Here the task is to find the strain along [0001] under uniaxial stress that brings the mean nearest-neighbour distance of In3Ag7 (P3m1) to 2.9144 Å, with a tolerance of 0.0010 Å. The runs are done with PET-MAD-S 1.6 in UPET. For this question I work with the settings -1.6, -0.8, 0, +0.8 and +1.6 % only, because those are the ones at which a run can be done.

I begin at 0 %, which gives 2.9281 Å. The value so far is too high. Since stretching a crystal usually moves its atoms apart, I move to −1.6 %, which gives 2.9146 Å. The result lies within the tolerance of the target, so I am done after two runs.